The task is to pick, from 11 crystals that contain hafnium, a crystal with a formation energy of -0.795 eV/atom within 0.090 eV/atom. We calculate the formation energy with PBEsol in the unnamed plane-wave code, one candidate at a time. We begin from the volume per atom of each candidate, known from earlier calculations and shown in the table below.

| candidate | structure | volume per atom (Å³) |
|---|---|---|
| Hf3Al2WC2 | P3m1 | 15.3 |
| SrHfTiPbO6 | Pmmm | 12.9 |
| HfGeTe | P4/nmm | 20.7 |
| ZrHfO4 | P4/mmm | 10.8 |
| Hf3TiN4 | P-6m2 | 10.9 |
| Hf2CN | R-3m | 11.8 |
| Hf3C2 | R-3m | 14.6 |
| ZrHf2C2N | P3m1 | 12.1 |
| ZrHfH4 | R-3m | 8.8 |
| HfPtGe2 | Pmn2_1 | 17.5 |
| HfBeSi | P6_3/mmc | 13.8 |

The choice is guided by a trend seen in earlier results for crystals that contain hafnium: a larger volume per atom mostly comes with a higher formation energy.

The first candidate is Hf3Al2WC2, and its formation energy comes out as -0.578 eV/atom. The result is too high. Following the rule of thumb, we pick Hf3C2, which has a smaller volume per atom of 14.6 Å³, and obtain -0.840 eV/atom. It matches the target of -0.795 eV/atom, and the search stops with this crystal.